Among 13 crystals of space group Pm-3m, we want one whose mean nearest-neighbour distance is 2.425 Å, within 0.040 Å. The mean nearest-neighbour distance is calculated for each candidate in turn, with SCAN in VASP 6.6.1. We already have the mean atomic mass for all candidates, as shown in the table.

| candidate | mean atomic mass (u) |
|---|---|
| Sr3SbN | 79.73 |
| Sr3PbO4 | 66.76 |
| Sc3CdC | 51.86 |
| Lu3AlC | 112.78 |
| Ca3SbCl3 | 49.76 |
| Sr4TeS3 | 71.78 |
| TiV3N4 | 32.09 |
| Mg3SiO | 23.40 |
| LaB6 | 29.11 |
| Sr3SiO | 61.39 |
| Ca3SiO | 32.86 |
| Sc3AlC | 34.77 |
| V4CN3 | 32.23 |

Among crystals of space group Pm-3m, those with a higher mean atomic mass mostly have a larger mean nearest-neighbour distance as well, judging by earlier results. That shapes which candidate we try. First up is Mg3SiO, with a mean nearest-neighbour distance of 2.255 Å. That is too low, so we move to a crystal with a higher mean atomic mass: Sc3AlC, at 34.77 u. It gives 2.438 Å. So this is the one, and the search ends here.